This search covers 11 crystals that contain germanium. We seek a minimum direct gap of 3.23 eV within 0.10 eV. Each candidate is calculated in turn with r2SCAN in VASP 6.6.1.

Earlier calculations provide the following values of volume per atom.

| candidate | structure | volume per atom (Å³) |
|---|---|---|
| HfTi2GeO8 | P2 | 11.8 |
| SiGe2SnO8 | C2/m | 9.6 |
| MgGeO3 | Pnma | 9.2 |
| NaAgGeS3 | P2_1 | 23.6 |
| ZrSi4GeN8 | I-4 | 10.7 |
| GeSe2 | I-42d | 28.2 |
| HfGe3O8 | P2/m | 10.1 |
| ZrGeO4 | P2_1 | 10.6 |
| BaSr2Ge3O9 | P4/mmm | 11.4 |
| Ge4PbS5 | I4/mmm | 22.1 |
| Ge2SnTe3 | P-3m1 | 28.4 |

Earlier results for crystals that contain germanium show that a larger volume per atom mostly goes with a smaller minimum direct gap. This guides the choice.

For MgGeO3, the first candidate, the minimum direct gap is 3.88 eV.

Too high, so a crystal with a larger volume per atom is tried: HfTi2GeO8, at 11.8 Å³, which gives 3.20 eV.

This crystal matches the target of 3.23 eV. No further candidates are needed.